**Minimum optical phonon frequency of V2CN (P4/mmm) as a function of biaxial strain in the (110) plane**

This section searches for the biaxial strain in the (110) plane that gives V2CN (P4/mmm) a minimum optical phonon frequency of 138.59 cm⁻¹, with a tolerance of 2.00 cm⁻¹. All runs use GFN1-xTB, as implemented in tblite 0.8.0. The available settings are limited to -2.4, -1.6, -0.8 and 0 %.

At -0.8 %, the first run yields 149.18 cm⁻¹.

Being above the target, this result alone does not show which way to move. A run at -1.6 % gives 137.68 cm⁻¹.

This meets the target of 138.59 cm⁻¹ within the tolerance, and no further runs are needed.